**Screening of crystals that contain antimony for a prescribed density**

The search covers 15 crystals that contain antimony, with a target density of 3.645 g/cm³ and a tolerance of 0.200 g/cm³. Calculations are made with PBEsol in VASP, one candidate at a time.

Known values of the mean atomic mass for all candidates are as follows.

| candidate | mean atomic mass (u) |
|---|---|
| InAlSb2 (P-6m2) | 96.3 |
| TiNi2Sb (P6_3/mmc) | 71.8 |
| LiMg14SbO16 (P4/mmm) | 22.7 |
| AlGa3In2Sb5As (Cm) | 95.8 |
| AlGaInSbN2 (Cm) | 60.2 |
| Au12Sn3Sb (Pmm2) | 177.6 |
| AlGa3In2Sb6 (Pmm2) | 99.7 |
| GaIn5Sb6 (Cm) | 114.5 |
| Cs3Sb2Cl9 (P321) | 68.7 |
| Ce2BiSb (R-3m) | 152.7 |
| AgPdSnSb (P3m1) | 113.7 |
| Al2GaIn3Sb3As3 (Cm) | 88.2 |
| Ga6InSb5As2 (R3m) | 92.3 |
| Mg2SbCl (P3m1) | 51.5 |
| Ga4SbAs2P3 (R3m) | 64.3 |

The choice is guided by a trend seen in earlier results for crystals that contain antimony: the mean atomic mass and the density mostly rise together.

First, Ga6InSb5As2 is calculated. Its density is 5.528 g/cm³.

Too high. A lower mean atomic mass is chosen next, that of Cs3Sb2Cl9 (68.7 u), which yields 3.510 g/cm³.

The search among the crystals ends here, since this one fulfils the condition.